# Si2GeC (P-4m2): reaching a set volume per atom by adjusting biaxial strain in the (001) plane

This part concerns Si2GeC (P-4m2). Using LDA calculations in VASP 6.6.1, I search for the biaxial strain in the (001) plane at which its volume per atom is 14.33 Å³, give or take 0.03 Å³. I can only run calculations at the following settings: -2, -1, 0, +1 and +2 %.

I started at +2 %, which gives 15.01 Å³. The value so far was too high. Since stretching a crystal usually gives it more volume, I moved to +1 %, on the side this points to, and obtained 14.85 Å³.

Fitting a line to the last two runs puts the target at about -2.2 %, so I went to -2 % as the nearest setting. It gives 14.34 Å³. This is within the tolerance, so I stopped the search after three runs.